The minimum direct gap of ZrO2 (I4_1/amd) should come to 3.224 eV, within 0.010 eV. The thickness of a film with (001) faces that achieves this is sought with PBE in VASP 6.6.1. At 5.4, 8.1, 10.8 and 13.5 Å a run is possible, and at no other setting.

A first calculation at 8.1 Å returns 3.350 eV.

Too high so far. With a single point the direction is unknown, so 13.5 Å is tried next, giving 3.224 eV.

Here the search ends, since the result is within the tolerance.